**Finding the share of Be replaced by Mg that gives BeTe (zinc blende) the wanted refractive index**

At what share of Be replaced by Mg does the refractive index of BeTe (zinc blende) come to 2.490 (within 0.020)? To find out, we ran LDA calculations in VASP 6.6.1. Only a fixed set of settings is available for runs, namely 0, 25, 75 and 100 %.

Our first run is at 100 %, with a result of 2.370. With the first run at one end of the range and its value too low, the remaining choices all lie on one side. Running 75 % gives 2.479. The target of 2.490 is met within the tolerance, and the search ends here.